Out of 11 single layers, we look for one with an ionisation energy of 7.241 eV, within 0.060 eV, and compute the ionisation energy one candidate at a time with PBE0@PBE in GPAW 26.7.0. Before these calculations, we relax the crystal structures with a different method, PBE+D3(BJ). We know the band gap of every candidate from earlier calculations. The table shows them.

| candidate | band gap (eV) |
|---|---|
| GaS | 4.02 |
| GeP | 2.98 |
| AuBr | 3.63 |
| ZrHf3Se4S4 | 2.21 |
| SnS2 | 3.09 |
| ZrHf2Se4S2 | 2.04 |
| HfPtS4 | 2.14 |
| Sn2BrN | 1.45 |
| PbI2 | 4.04 |
| WMoTe4 | 2.31 |
| GaTeCl | 3.78 |

Among single layers, a larger band gap mostly goes with a higher ionisation energy, judging by earlier results. That guides our choice here. The first candidate is HfPtS4, which gives 6.784 eV. The result is below the target, so we go for a larger band gap. With GeP, at 2.98 eV, we get 6.281 eV. With GeP, we move further from the target instead of closer. So band gap doesn't decide everything, and we go on. Since we're below the target, we try PbI2, with its larger band gap of 4.04 eV. It gives 7.223 eV. So this is the crystal we are looking for, and we stop after three runs.